A band gap of 0.831 eV, to within 0.030 eV, is wanted from among 10 crystals that contain gallium. The band gap is worked out in the unnamed plane-wave code with PBE, one crystal at a time. Earlier calculations give the volume per atom of each candidate, as listed below.

```
candidate            volume per atom (Å³)
GaB5Sb3As3 (Cm)                     17.55
AlGa5As6 (P31m)                     23.66
LaMgGa (P-62m)                      25.73
Ga5As4P (R3m)                       23.11
GaInB2Sb4 (Cm)                      25.05
Ga3InN4 (Cm)                        12.78
GaCuS2 (P3m1)                       19.47
Al2GaInAs2P2 (P3m1)                 23.56
Sc3Al2GaN6 (R3)                     12.75
Ga3InN4 (Pm)                        12.77
```

Among crystals that contain gallium, a larger volume per atom has mostly gone with a smaller band gap in earlier results. The search uses this as a guide, within crystals that contain gallium.

1. Al2GaInAs2P2 is calculated first and gives 0.752 eV.
2. Too low. The next candidate should have a smaller volume per atom, so Ga5As4P (23.11 Å³) is tried. It gives 0.367 eV.
3. This breaks the rule of thumb, as Ga5As4P lies further from the target. Volume per atom is not everything, so the search carries on. Since the value is too low, GaB5Sb3As3 is chosen for its smaller volume per atom of 17.55 Å³. Its result is 0.000 eV.
4. For GaB5Sb3As3, the result moved away from the target rather than towards it. Volume per atom is therefore not the whole story. The search continues. Since the value is too low, Ga3InN4 (Pm) is chosen for its smaller volume per atom of 12.77 Å³. Its result is 0.835 eV.

Having found the crystal that meets the target, the search stops after four runs.